Screening films with (10-10) faces for a required ionisation energy

Target: an ionisation energy of 2.682 eV, within 0.100 eV. Candidates: 8 films with (10-10) faces. Method: PBE in SIESTA 5.4.2, one crystal per run. Structural relaxation was done separately, with PBEsol, ahead of the calculations reported here. Earlier calculations give the following values of band gap for the candidates:

```
candidate       crystal structure                    film  band gap (eV)
ScAl2N3(10-10)                  –  8 Å, Sc at the surface           1.94
MgTe(10-10)              wurtzite                   4.0 Å           3.13
BaP2C(10-10)                 R-3m                   9.0 Å           0.91
CaMgO2(10-10)                R-3m                   4.6 Å           1.91
GaInO3(10-10)            P6_3/mmc                  11.5 Å           1.07
ZrSiC2(10-10)              P6_3mc                  11.5 Å           0.16
SiGe(10-10)              wurtzite        13.6 Å, H-capped           0.80
Al2BN3(10-10)                   –   8 Å, B at the surface           3.35
```

Earlier results for films with (10-10) faces show that those with a larger band gap mostly have a higher ionisation energy. We use this to guide the choice of the next candidate.

1. Starting with GaInO3(10-10), we obtain 5.903 eV.
2. To bring the value down toward the target, we try a smaller band gap. ZrSiC2(10-10), at 0.16 eV, gives 2.700 eV.

That result is within the tolerance, so this crystal is the one sought.